Worked exercise: from a list of 11 crystals of space group R3m, identify one with a maximum zone-centre phonon frequency without LO shift of 534.3 cm⁻¹, give or take 20.0 cm⁻¹. The calculations use PET-OMat-S in UPET 0.3.1 and are done one by one. Each candidate's mean atomic mass is available in advance, and the values are set out below.

```
candidate	mean atomic mass (u)
In5Sb4P	109
CuPtSeO	88
MgCd4Se5	87
YGaN2	47
MgCdCu2O4	41
MnHgTe2	128
MgHg3SeS3	100
GaIn4Sb5	114
AlGa2B2P5	34
GaIn2BSb4	100
AlIn6Sb5As2	105
```

For crystals of space group R3m, earlier results indicate that the maximum zone-centre phonon frequency without LO shift is mostly lower where the mean atomic mass is higher. We let this steer the search.

The search opens with In5Sb4P, which gives 280.5 cm⁻¹. The target has not been reached, and so the next choice is YGaN2, with a lower mean atomic mass (47 u). This gives 610.3 cm⁻¹. Too high, so a higher mean atomic mass is wanted. We take CuPtSeO (88 u), which yields 527.7 cm⁻¹. This is the crystal we were looking for, so the search ends here.